### A search among crystals that contain selenium for a given band gap

One of 12 crystals that contain selenium with a band gap of 0.33 eV, within a tolerance of 0.04 eV, is sought. The candidates are calculated in turn with PBE+D3, using VASP. The geometries had been obtained in advance by relaxation with PBE+D3(BJ).

The mean atomic mass of each candidate is already known and is listed in the table below.

| candidate | mean atomic mass (u) |
|---|---|
| Sn2SeS3 (Cm) | 68.76 |
| Ga2TeSe (P-3m1) | 86.50 |
| GaInSeS (P3m1) | 73.89 |
| AlAuSe2 (Pmn2_1) | 95.47 |
| Al4Te2SeS (P3m1) | 59.27 |
| GaAuSe2 (P-6m2) | 106.16 |
| As4Se3S3 (Cm) | 63.28 |
| Ga2Ag2TeSe3 (P3m1) | 89.96 |
| MgSbSe3 (R-3) | 76.60 |
| In3Se2S (Cm) | 89.08 |
| GeSeS (P3m1) | 61.22 |
| Ga2TeSe (R3m) | 86.50 |

The choice is guided by a trend seen in earlier results for crystals that contain selenium: among them, a higher mean atomic mass mostly goes with a smaller band gap.

As the first candidate, GaInSeS is taken. Its band gap comes out as 0.69 eV. Since the value exceeds the target, a candidate with a higher mean atomic mass is chosen, namely In3Se2S (89.08 u). The calculation yields 0.47 eV. A straight line through the last two results places the target at a mean atomic mass of about 98.75 u. Of the candidates left, AlAuSe2 comes nearest, with 95.47 u, and it gives 0.35 eV. This crystal is therefore the one that was sought, and the search ends.